At which share of Ir replaced by Rh does Ir (fcc) attain a Debye temperature of 518.5 K, to within 3.0 K? This was determined from PET-OMAD-S calculations performed with UPET 0.3.1. Calculations are available only at the following settings: 0, 25, 50, 75 and 100 %.

An initial calculation at 25 % yields 470.1 K. The result is too low. Because one run does not reveal the trend, a further calculation at 50 % was carried out, giving 480.2 K.

The direction was correct but the step too small, and a further run at 100 % yields 519.2 K. This agrees with the target of 518.5 K within the tolerance, and the search ends after three runs. The exact target of 518.5 K corresponds, by interpolation between the runs, to about 99.1 %.